The aim of this search is to find which of 10 crystals of four elements has a mean nearest-neighbour distance of 2.7985 Å, within 0.0300 Å. The mean nearest-neighbour distance is calculated for one candidate at a time with SevenNet-l3i5 in SevenNet. The table below gives the known mean atomic mass for every candidate.

| candidate | mean atomic mass (u) |
|---|---|
| ZnAg2SnS4 (I-4) | 66.0 |
| AlGaAg2O4 (P-3m1) | 47.1 |
| Al4Co3Ni2Ru3 (P2/m) | 58.8 |
| ZrHfNiSi2 (I-4m2) | 76.9 |
| LaNi2B2C (I4/mmm) | 48.3 |
| Sc12MnCoTe4 (P-62m) | 64.7 |
| Ti2MnCdO6 (R3) | 35.9 |
| Al6CoCu4Rh (P2/m) | 48.2 |
| Nb3SnPb2O9 (P4/mmm) | 63.7 |
| Mg2PbTe2Se (Imm2) | 98.3 |

For crystals of four elements, a higher mean atomic mass has mostly been accompanied by a larger mean nearest-neighbour distance in earlier results. This relation is used to direct the search. The first candidate is LaNi2B2C, whose mean nearest-neighbour distance comes out as 1.9009 Å. The result lies below the target. Accordingly, ZrHfNiSi2 was selected, whose mean atomic mass of 76.9 u is higher. Its calculation yielded 2.5521 Å. The last result is too low, so a crystal with a higher mean atomic mass was taken next: Mg2PbTe2Se, with a mean atomic mass of 98.3 u. It gave 2.7913 Å. This identifies the crystal sought, and no further candidates need to be examined.